Calculations with PBE in the unnamed code are used to determine the share of Cd replaced by Zn at which the volume per atom of Cd2TeSe (P-4m2) equals 26.45 Å³, within 0.30 Å³. Runs can be performed at 0, 25, 50, 75 and 100 %, and at no other setting.

A first calculation at 50 % gives 29.54 Å³. This is above the target, and a single run does not show which way to go, so a second run is made at 75 %. It gives 27.95 Å³. Linear estimation from the last two runs places the target near 99 %. The closest available setting, 100 %, gives 26.46 Å³. This is within the tolerance, and the search was stopped after three runs.